I looked for the share of Ge replaced by Si at which BaAlGeH (P3m1) has a Debye temperature of 380.9 K, within 3.0 K. The runs used PBEsol in VASP. The calculations can only be done at 0, 33.3, 66.7 and 100 %, so those are the values to pick from.

I began with a run at 100 %. It came out at 389.4 K. My first run was at an end of the range. The value came out too high. That leaves settings on one side only, so I moved to 66.7 %. It gives 373.6 K. The search ends without a match. The target of 380.9 K lies between the results for 66.7 % and 100 %, which are neighbouring settings. Both miss the tolerance. 66.7 % comes closest, with 373.6 K. A line between the two points gives about 82 %.